**Biaxial strain in the (001) plane as a control parameter for the mean nearest-neighbour distance of AlBN2 (Pca2_1)**

Calculations at the PET-OMAD-S level with UPET 0.3.1 were used to find the biaxial strain in the (001) plane for which the mean nearest-neighbour distance of AlBN2 (Pca2_1) equals 1.629 Å to within 0.002 Å. The available settings are restricted to -3, -1.5, 0, +1.5 and +3 %.

At 0 %, a value of 1.660 Å was obtained. The value obtained so far was too high. Since stretching a crystal usually moves its atoms apart, the search moved to -1.5 %, which gave 1.644 Å. Linear estimation from the last two runs gives approximately -2.9 %. The calculation was therefore performed at -3 %, the nearest setting available, and gave 1.628 Å. This is within the tolerance, and the search was therefore ended.